Problem: determine the biaxial strain in the (0001) plane that gives NaNbO3 (R-3) a minimum direct gap of 3.76 eV ± 0.01 eV. Method: vdW-DF2, as run in VASP. The admissible settings are -2, -1, 0, +1 and +2 %, and no values between them are computed.

A first calculation at 0 % gives 3.89 eV. The value is too high. To learn which way it moves, a second run is made at +2 %, and the result is 3.76 eV. Since this value is within the tolerance, no further run is needed. In total, the search took two runs.